Which share of Si replaced by Fe gives SiO2 (P4_12_12) the lattice parameter a we want?

For SiO2 (P4_12_12), the aim is a lattice parameter a of 5.0266 Å, within 0.0030 Å. The question is what share of Si replaced by Fe gets there, and PBEsol calculations in the unnamed code answer it. Not every setting is open to calculation. Runs can be carried out at 0, 6.25, 12.5 and 25 % only.

To begin with, a calculation at 0 % yields 5.0317 Å. With the first run at a limit of the range and its value too high, the remaining candidates all lie on one side. Trying 6.25 % next gives 5.0174 Å. No available setting hits the target. Between the neighbouring settings 0 % and 6.25 %, the results bracket 5.0266 Å without either being close enough. Of the pair, 0 % comes nearest, at 5.0317 Å. Drawing a straight line between the two results suggests the target would be met at about 2.2 %.